Finding the biaxial strain in the (001) plane that gives MnRh (CsCl type) a chosen strain normal to the plane

This section searches for the biaxial strain in the (001) plane that brings the strain normal to the plane of MnRh (CsCl type) to -1.9 %, to within 0.2 %, using PBE calculations in SIESTA 5.4.2. Calculations can be run only at the settings -2, -1, +1 and +2 %, so the answer has to be taken from among these values.

A first run is made at -1 %. It gives 1.2 %. Here the value is too high, and a crystal that is stretched in a plane usually gets thinner across it. This points to +1 % as the next setting, which yields -1.2 %. Drawing a straight line through the two latest points puts the target at roughly +1.6 %. At +2 %, the nearest available setting, the result is -2.3 %. Since the results for +1 % and +2 % bracket -1.9 % but neither is within the tolerance, no available setting meets the target. The closest result, -2.3 %, comes from +2 %. A linear estimate between the two puts the target at approximately +1.6 %.